### Matching the density to a target across crystals of three elements

Which of 9 crystals of three elements has a density of 3.544 g/cm³, within 0.200 g/cm³? The density is calculated with LDA in VASP, one candidate at a time.

The mean atomic mass of each candidate is already known:

```
candidate	structure	mean atomic mass (u)
Li3HSe	Pm-3m	20.16
KMnF3	cubic perovskite	30.21
BiClO	P4/nmm	86.81
ZnGaAs2	I-42d	71.24
LaInPt	P-62m	149.60
NaMoO3	cubic perovskite	33.39
Ti2CS	P6_3/mmc	34.95
Zr2SbN	P4/mmm	79.55
Ca3AsP	Pm-3m	45.23
```

The mean atomic mass serves as a guide here, since earlier results for crystals of three elements show that a higher mean atomic mass mostly comes with a higher density. First run: NaMoO3, giving 4.924 g/cm³. Too high, so next comes a crystal with a lower mean atomic mass: Li3HSe, at 20.16 u. It gives 2.965 g/cm³. A straight line through the last two results puts the target at a mean atomic mass of about 24.07 u. Nearest among the rest is KMnF3 (30.21 u), which gives 3.645 g/cm³. The crystal fits the target 3.544 g/cm³. The search is finished.